### Crystals that contain antimony with a target bulk modulus: a computational search

To identify which of 13 crystals that contain antimony has a bulk modulus of 36.06 GPa within 4.00 GPa, we compute the bulk modulus of individual candidates sequentially with PET-OMat-S+D3(BJ) in UPET. Earlier calculations provide the volume per atom for every candidate, as summarised in the following table.

| candidate | volume per atom (Å³) |
|---|---|
| IrSbTe (Pca2_1) | 21.920 |
| Bi4Sb2Te9 (C2/m) | 33.349 |
| BiSbI6 (R3) | 41.219 |
| BiSbSe2 (P3m1) | 28.205 |
| Al5Ga3Sb2As6 (Cm) | 24.262 |
| Al3SbAsP (Cm) | 23.759 |
| TaNbSb2 (P1) | 20.783 |
| Al2Ga5InSb8 (Cm) | 29.671 |
| ScSbSe3 (Pnma) | 23.280 |
| In2SbAs (P3m1) | 31.786 |
| GaIn2Sb3 (Cmc2_1) | 32.823 |
| Al3Ga3Sb3As2P (P31c) | 25.200 |
| GaInSb2 (Pmc2_1) | 31.828 |

Earlier results for crystals that contain antimony show that those with a larger volume per atom mostly have a lower bulk modulus. This tendency guides the choice of candidates. The initial candidate, GaInSb2, returns a bulk modulus of 44.26 GPa. This result is too high, so a crystal with a larger volume per atom is chosen next: Bi4Sb2Te9, with a volume per atom of 33.349 Å³. It gives 36.86 GPa. Accordingly, this is the crystal in question, and the search ends here.